**Finding a crystal with the right density among crystals that contain oxygen**

Which of these 14 crystals that contain oxygen has a density of 5.018 g/cm³? We accept anything within 0.200 g/cm³ and check candidates one by one with PBE calculations in VASP.

For every candidate we already know the mean atomic mass, listed below.

```
candidate            mean atomic mass (u)
Ba2CaHf3O9 (Amm2)                   66.28
NaAgO (P4/mmm)                      48.95
TiSiO4 (Pnc2)                       23.32
NaAgN2O4 (Cm)                       27.86
LiAgI2O6 (P3)                       46.46
SiSb2O7 (P6_3/m)                    38.36
Li4Ta3NbGe4O20 (Pm)                 39.81
AlGaO3 (Cm)                         28.94
BaHfMoO6 (F-43m)                    56.42
TlAuO2 (R-3m)                      108.34
BaSrZrSnO6 (F-43m)                  53.09
TiTa2NbO8 (Cmmm)                    52.56
Rb6ScAlO6 (Cm)                      48.62
Ti2NbVO8 (C2/m)                     30.63
```

Earlier results for crystals that contain oxygen show that those with a higher mean atomic mass mostly have a higher density, and we use this to guide the choice.

We start with BaSrZrSnO6, and its density comes out as 6.054 g/cm³. The result exceeds the target, so a lower mean atomic mass is needed. LiAgI2O6 has 46.46 u and gives 4.565 g/cm³. Linearly, the last two results point to a mean atomic mass near 48.48 u. The closest candidate still open is Rb6ScAlO6 at 48.62 u, which gives 3.742 g/cm³. Rb6ScAlO6 doesn't follow the rule of thumb, since its result lies further from the target. So there is more to it than the mean atomic mass. As the result falls short of the target, TiTa2NbO8, with a higher mean atomic mass of 52.56 u, is calculated next and gives 7.419 g/cm³. Too high. NaAgO, whose mean atomic mass is 48.95 u, is lower in mean atomic mass and gives 4.994 g/cm³. So this crystal is the one we wanted, and we are done.